Using PBE in GPAW, we searched among 12 crystals of space group P-4m2 for one whose net spin moment per atom is 0.589 μB, allowing a deviation of 0.050 μB, and calculated the candidates one by one.

As a starting point, the mean nearest-neighbour distance of each candidate, obtained in earlier calculations, is given in the table below.

```
candidate   mean nearest-neighbour distance (Å)
Mn3AgN                                     2.13
MnFeCo2Ni4                                 2.50
KCrCuN2                                    2.16
Mn3NiN                                     2.05
ZnCuO2                                     1.99
TiNbO4                                     1.96
Hf2TiTaO8                                  2.03
Mn3PdN                                     2.11
Li2HfCoP2                                  2.54
Ti2FeNiSn2                                 2.58
MnFeNi4Pt2                                 2.60
Mn3CuN                                     2.06
```

Since earlier work on crystals of space group P-4m2 found that a larger mean nearest-neighbour distance usually accompanies a larger net spin moment per atom, the candidates were chosen with this in mind. The search opened with Mn3CuN, which gave 0.000 μB. The result was too low. We therefore chose a candidate with a larger mean nearest-neighbour distance, Li2HfCoP2 with 2.54 Å, and obtained 0.163 μB. As that fell short of the target, MnFeNi4Pt2 followed, a crystal with a larger mean nearest-neighbour distance (2.60 Å), and it gave 1.259 μB. A linear estimate from the latest two points places the target at a mean nearest-neighbour distance of about 2.56 Å, and Ti2FeNiSn2, whose mean nearest-neighbour distance of 2.58 Å is closest among those left, gave 0.270 μB. After four runs, the search closes without finding the crystal it was looking for. The rule behind the search, applied to the results so far, calls for a mean nearest-neighbour distance between 2.58 Å and 2.60 Å, but no candidate that remains untried lies within those bounds. Of the crystals computed, Ti2FeNiSn2 came closest, with 0.270 μB.